Which of 14 crystals of space group P2_1/c has a band gap of 3.56 eV, within 0.20 eV? To find out, the band gap is calculated with PBEsol in the unnamed plane-wave code, one candidate at a time. The table shows the mean nearest-neighbour distance for every candidate, taken from earlier calculations.

```
candidate  mean nearest-neighbour distance (Å)
ZrS2                                      2.52
GeSnO4                                    1.92
IrSnSe                                    2.51
Na2Be2O3                                  1.80
FeSbTe                                    2.50
LiBiO3                                    2.01
RbCOF3                                    1.60
Ca2GeO4                                   1.91
RuAsS                                     2.32
TiSnPb2O6                                 2.10
MgSc2GeO6                                 1.94
Li2SO4                                    1.61
ZrO2                                      2.08
ScAl2InO6                                 1.84
```

Within crystals of space group P2_1/c, earlier results link a larger mean nearest-neighbour distance to a smaller band gap in most cases. That link steers the choice.

1. The search starts with MgSc2GeO6, whose band gap turns out to be 4.41 eV.
2. Since the result is too high, the search turns to ZrO2, whose mean nearest-neighbour distance is larger at 2.08 Å. Its result is 3.59 eV.

This time the value, 3.59 eV for ZrO2, lies within tolerance, so the search stops after two runs.